## Finding the strain along [001] under uniaxial stress that gives Si4Ge5Sn (I-4) a target volume per atom

At which strain along [001] under uniaxial stress does the volume per atom of Si4Ge5Sn (I-4) come to 22.443 Å³, within 0.010 Å³? To answer this, r2SCAN calculations are run in VASP at several settings. Runs are available only at the following settings: -1, -0.5, 0, +0.5 and +1 %.

The first run, at -0.5 %, gives 22.492 Å³.

A result that is too high can be corrected with a known relation, namely that stretching a crystal usually gives it more volume. Following it, the search continues at -1 %, which gives 22.441 Å³.

This value matches 22.443 Å³ within the tolerance, which ends the search.

An interpolation between the runs puts the point of exactly 22.443 Å³ at about -0.980 %.